This section finds the pressure at which ReMoN2O2 (Pc) has a mean nearest-neighbour distance of 1.996 Å, within 0.001 Å. The runs use CHGNet 0.3.0 in the chgnet package. The available runs are limited to 0, 2, 4 and 6 GPa.

The first setting is 0 GPa. It gives 2.000 Å.

The result so far is too high. Since pressure usually brings the atoms closer together, the next setting is 4 GPa. It gives 1.990 Å.

A linear estimate from the last two runs puts the target near 1.6 GPa. The closest available setting is 2 GPa, which gives 1.996 Å.

This lies close enough to the target of 1.996 Å. The search stops after three runs.